**Finding a target band gap among crystals that contain gallium**

The question is which of 12 crystals that contain gallium has a band gap of 2.7 eV, within 0.1 eV. We calculate the band gap one candidate at a time with PBE0 in PySCF 2.15.1. All structures used here come from an earlier relaxation with PBE.

Here is the known mean atomic mass for every candidate.

| candidate | mean atomic mass (u) |
|---|---|
| AlGaCu2O4 (P-3m1) | 36 |
| Al3GaSb2P2 (P-4m2) | 57 |
| GaP (wurtzite) | 50 |
| YGaP2 (P3m1) | 55 |
| Al3GaSb3P (Amm2) | 68 |
| AlGaInSb3 (P3m1) | 96 |
| GaInAs2 (P-4m2) | 84 |
| Ga2SbP (P-4m2) | 73 |
| GaAlSb2 (P3m1) | 85 |
| Ga3SbAsP (P3m1) | 73 |
| GaAlN2 (P3m1) | 31 |
| GaAlP2 (P3m1) | 40 |

The choice is guided by earlier results for crystals that contain gallium, where a higher mean atomic mass usually came with a smaller band gap. The first candidate is Al3GaSb3P, and its band gap comes out at 1.5 eV. We fell short, so the next pick has a lower mean atomic mass. That is GaP, with 50 u, giving 2.7 eV. This crystal fits the requirement, which wraps up the search after two runs.